For PdPtSi (Amm2), the biaxial strain in the (001) plane that gives a volume per atom of 14.085 Å³, within 0.010 Å³, is sought with PBEsol calculations in VASP. The search is limited to runs at -0.8, 0, +0.8 and +1.6 %.

At 0 %, the result is 14.144 Å³.

The value so far is too high. Since stretching a crystal usually gives it more volume, the next run uses -0.8 %, which gives 14.084 Å³.

This is within tolerance of the target, 14.085 Å³, and the search ends after two runs.

By interpolation, about -0.787 % would give exactly 14.085 Å³.